Question for this entry: which of the 8 magnesium-doped crystals that contain nitrogen reaches a change in volume per atom of −0.66 % (within 0.09 %)? Each candidate gets its own SevenNet-0 calculation in SevenNet.

The distance to the site's neighbours for every candidate is known from previous runs. Here they are:

<table>
<tr><th>candidate</th><th>crystal structure</th><th>defect</th><th>mean distance to neighbours (Å)</th></tr>
<tr><td>Al2In2PN3</td><td>Pmm2</td><td>Mg-doped, cell of 32 atoms</td><td>2.1094</td></tr>
<tr><td>YSc2N3</td><td>Pmmm</td><td>Mg-doped, cell of 24 atoms</td><td>2.3095</td></tr>
<tr><td>ZnSiN2</td><td>I-42d</td><td>Mg-doped, cell of 40 atoms</td><td>2.0745</td></tr>
<tr><td>Al5InN6</td><td>P3m1</td><td>Mg-doped, cell of 48 atoms</td><td>2.0501</td></tr>
<tr><td>ScInN2</td><td>R-3m</td><td>Mg-doped, −2% biaxial strain in the (0001) plane, cell of 28 atoms</td><td>2.2893</td></tr>
<tr><td>GaAlN2</td><td>Pmc2_1</td><td>Mg-doped, cell of 32 atoms</td><td>2.0465</td></tr>
<tr><td>AlGa2N3</td><td>I-4m2</td><td>Mg-doped, cell of 30 atoms</td><td>2.0488</td></tr>
<tr><td>InN</td><td>zinc blende</td><td>Mg-doped, cell of 32 atoms</td><td>2.1157</td></tr>
</table>

Previous results for magnesium-doped crystals that contain nitrogen link a larger distance to the site's neighbours with a smaller change in volume per atom in most cases, and I choose the next candidate with that in mind.

1. For Mg-doped YSc2N3, the first candidate, the result is −2.54 %.
2. That is too low, so next is a crystal with a smaller distance to the site's neighbours: Mg-doped InN, at 2.1157 Å. It gives −0.30 %.
3. The result is above the target, so I picked Mg-doped ScInN2, with a larger distance to the site's neighbours of 2.2893 Å. Result: −0.31 %.

Stopping the search. By the guiding rule and what I have computed, the distance to the site's neighbours of the crystal I am after should sit between 2.2893 Å and 2.3095 Å. None of the remaining candidates lies there. Closest so far: Mg-doped ScInN2, at −0.31 %.